### Finding the thickness of a film with (001) faces that gives ThGeO4 (I4_1/a) the wanted band gap

Goal: find the thickness of a film with (001) faces at which ThGeO4 (I4_1/a) has a band gap of 4.525 eV, give or take 0.003 eV. Method: r2SCAN in the unnamed plane-wave code. The runs are limited to the following settings: 5.7, 8.6, 11.5 and 14.3 Å.

Starting at 5.7 Å gives 4.418 eV. The value from the first run is too low, and that run used the end setting of the range. So the only settings worth trying are on the opposite side. With 8.6 Å the result is 4.516 eV.

The value is closer but not there yet, so 11.5 Å is next. It gives 4.518 eV. The last step went the right way but not far enough, so next is 14.3 Å, further on. It gives 4.526 eV. That meets the target of 4.525 eV within the tolerance. The search is finished.